Search for a target density of states near the Fermi level among crystals that contain ruthenium

A crystal with a density of states near the Fermi level of 0.40 states/eV per atom within 0.03 states/eV per atom is sought among 13 crystals that contain ruthenium. The calculations, performed one candidate at a time, employ PW91 in VASP. The crystal structures were relaxed beforehand with PBEsol. For every candidate, the mean atomic mass is available beforehand and is summarized in the table.

| candidate | structure | mean atomic mass (u) |
|---|---|---|
| BaSrRu2O6 | Imm2 | 52.31 |
| CoNiRuGe6 | Imm2 | 72.72 |
| RuO2 | I4_1/amd | 44.36 |
| Ru2AsP | Pmn2_1 | 77.01 |
| TiCuRu2 | P4/mmm | 78.39 |
| BaSrRu2O6 | Amm2 | 52.31 |
| KLaRu2O6 | P4/mmm | 47.61 |
| CoNiRuSi6 | Imm2 | 43.02 |
| Ru2Pb2O5 | P4/mmm | 77.39 |
| Ba2RuPbO6 | P4/mmm | 67.89 |
| Al6CoNiRu | Imm2 | 42.29 |
| RhRu | R-3m | 101.99 |
| Mg3RuC4 | Immm | 27.75 |

Among crystals that contain ruthenium, previous calculations indicate that a higher mean atomic mass generally accompanies a higher density of states near the Fermi level, and the selection is made accordingly.

The search starts with KLaRu2O6, which gives 0.70 states/eV per atom. The result being too high, the search proceeds to Mg3RuC4, whose mean atomic mass of 27.75 u is lower. It returns 0.38 states/eV per atom. With this result, the desired crystal has been found after two runs in total.